## Which of the crystals that contain iridium has the wanted density of states near the Fermi level

Which of 11 crystals that contain iridium has a density of states near the Fermi level of 0.48 states/eV per atom, within 0.04 states/eV per atom? The density of states near the Fermi level is calculated with BLYP in SIESTA, one candidate at a time. The crystal structures were relaxed beforehand with r2SCAN, a different method from the one used for the values here. For all candidates the mean atomic mass is known beforehand. The table below gives it.

```
candidate,structure,mean atomic mass (u)
Al6CuIr,P-6m2,52.2
CuIr,R-3m,127.9
Cu5IrWMo,Amm2,98.7
SrIr2PbO6,P-6m2,77.5
IrRu5WMo,Amm2,122.2
Ni5IrWMo,Amm2,95.7
PdIr5,P-3m1,177.9
Co5IrWMo,Amm2,95.8
CuIr,CsCl type,127.9
Ti3Ir,Pm-3n,84.0
CuIr,P-1,127.9
```

To choose among the candidates, we use what earlier results for crystals that contain iridium show: a higher mean atomic mass mostly comes with a higher density of states near the Fermi level. We begin with Ni5IrWMo. Its density of states near the Fermi level comes out as 0.79 states/eV per atom. Because this is too high, we try SrIr2PbO6, which has a lower mean atomic mass (77.5 u), and obtain 0.48 states/eV per atom. This is close enough to 0.48 states/eV per atom, so this crystal is the answer to the search.